Goal: an electron affinity of 3.65 eV, within 0.06 eV, among 12 films that contain carbon. One candidate per run, calculated with LDA in VASP. Geometries were relaxed with PBE in a preceding step.

Earlier calculations give the band gap of each candidate:

```
candidate       crystal structure              film  band gap (eV)
In2CS(11-20)                  R3m            11.5 Å          0.261
SiC(110)              zinc blende  12.4 Å, H-capped          1.753
KYC4(010)                    C2/m             5.8 Å          2.210
Si2GeC(100)                Pmn2_1             3.4 Å          0.781
Al2CS(11-20)                 P3m1             6.9 Å          1.450
Na4ZrCO6(100)                  C2             9.3 Å          2.911
Si3GeC2(100)                   C2            10.2 Å          0.207
GePb3C2(11-20)               P3m1             6.0 Å          0.185
Si3Ge5C2(010)                  Cm             7.3 Å          0.310
TiSi3C4(11-20)               P3m1             6.3 Å          1.040
HfSiC2(11-20)                 R3m             9.9 Å          0.725
LiBC(11-20)              P6_3/mmc             5.5 Å          0.765
```

Within films that contain carbon, candidates with a larger band gap have mostly shown a smaller electron affinity in earlier results, which directs the selection.

The first candidate is Si3GeC2(100), with an electron affinity of 4.84 eV. The result lies above the target, so the search moves to a larger band gap. Al2CS(11-20), at 1.450 eV, gives 3.68 eV. The search stops here, since this crystal matches 3.65 eV.